Which crystal should we pick? The candidates are 12 crystals that contain scandium. The goal is an electronic permittivity of 4.191, within 0.200. We compute the electronic permittivity of each candidate separately, with PBEsol in VASP. Each candidate's minimum direct gap is known from earlier calculations. The table lists them.

```json
[
  {"candidate": "YScTaNbO8", "structure": "P2", "minimum direct gap (eV)": 3.904},
  {"candidate": "Sr2ScNbO6", "structure": "Amm2", "minimum direct gap (eV)": 1.667},
  {"candidate": "KMgScN2", "structure": "P-4m2", "minimum direct gap (eV)": 2.409},
  {"candidate": "ScAlN2", "structure": "P-4m2", "minimum direct gap (eV)": 2.845},
  {"candidate": "Sc2Al3InN6", "structure": "P-3m1", "minimum direct gap (eV)": 1.901},
  {"candidate": "ScInN2", "structure": "Pmm2", "minimum direct gap (eV)": 1.381},
  {"candidate": "CsScF4", "structure": "I-4m2", "minimum direct gap (eV)": 6.595},
  {"candidate": "La2LuScO6", "structure": "P-6m2", "minimum direct gap (eV)": 3.343},
  {"candidate": "ScAl2N3", "structure": "Immm", "minimum direct gap (eV)": 2.170},
  {"candidate": "Sc2TiSiO7", "structure": "Cm", "minimum direct gap (eV)": 4.173},
  {"candidate": "Sc2AlIn3N6", "structure": "C2/m", "minimum direct gap (eV)": 2.079},
  {"candidate": "Sc2AlGaN4", "structure": "I-4", "minimum direct gap (eV)": 2.810}
]
```

Among crystals that contain scandium, a larger minimum direct gap mostly goes with a lower electronic permittivity. This guides our choice.

Candidate one is YScTaNbO8, with a result of 5.068. Since the value exceeds the target, the next candidate should have a larger minimum direct gap. This is Sc2TiSiO7, at 4.173 eV, which yields 4.140. So this is the crystal that matches the target of 4.191. The search ends.